The question is which share of Sb replaced by Bi brings the mean nearest-neighbour distance of TaFeSb (half-Heusler) to 2.563 Å, within 0.002 Å. It is answered by rSCAN calculations carried out with VASP. Runs are available at 0, 25, 50, 75 and 100 % and at no intermediate or further settings.

The run at 0 % is the first and gives 2.560 Å.

With the first run at the edge of the range giving too low a value, the search could only move in one direction. 50 % was therefore used next and gave 2.581 Å.

The results at 0 % and 50 % enclose the target. A run at 25 %, which lies between these settings, gives 2.564 Å.

The target is reached at 25 %, where the value is 2.564 Å.